This section seeks the share of In replaced by Pb that brings the lattice parameter a of InAs (zinc blende) to 6.20 Å, within 0.01 Å. The calculations are done with PBEsol in VASP. Only the settings 0, 6.25, 12.5 and 25 % were available for the runs.

Starting at 12.5 %, the calculation gives 6.15 Å. The value is too low. Which way to move is not yet known from one run, so 25 % is tried next and gives 6.20 Å. Here the tolerance is met, and the search stops after two runs in total.